At which pressure does the minimum direct gap of In2Si2O7 (C2/m) equal 3.717 eV, within 0.020 eV? Calculations with r2SCAN in VASP settle it. Relaxation of the structures was done first, with PBEsol. Settings are fixed in advance. They are 0, 3, 6 and 12 GPa, and runs are possible at these only.

The opening run uses 12 GPa. It yields 4.047 eV. The first run used the setting at one end of the range. Its value was too high. Only settings on one side remain. The next run uses 3 GPa. It gives 3.711 eV. That is close enough to 3.717 eV. No further runs are needed.